# Finding a suitable band gap among crystals with the half-Heusler structure that contain silicon

Among 8 crystals with the half-Heusler structure that contain silicon, we look for one with a band gap of 1.53 eV, within 0.06 eV. The band gap is calculated with r2SCAN using Quantum ESPRESSO, for one candidate after another. Before these calculations, the structures had been relaxed with another method, PBEsol. We start from the mean atomic mass, which is known for all candidates. It is listed here:

```
candidate  mean atomic mass (u)
NiIrSi                       93
NiRuSi                       63
HfPtSi                      134
ZrPtSi                      105
NiPdSi                       64
CoNiSi                       49
TiPtSi                       90
VCoSi                        46
```

In earlier results for crystals with the half-Heusler structure that contain silicon, the mean atomic mass and the band gap have mostly risen together, so that a higher mean atomic mass usually means a larger band gap. We follow this pattern when choosing the next candidate. The search starts with TiPtSi, which gives 1.12 eV. Below the target: a higher mean atomic mass is needed, and ZrPtSi, at 105 u, gives 1.58 eV. Since the result lies within the tolerance of the target, this is the crystal we were searching for.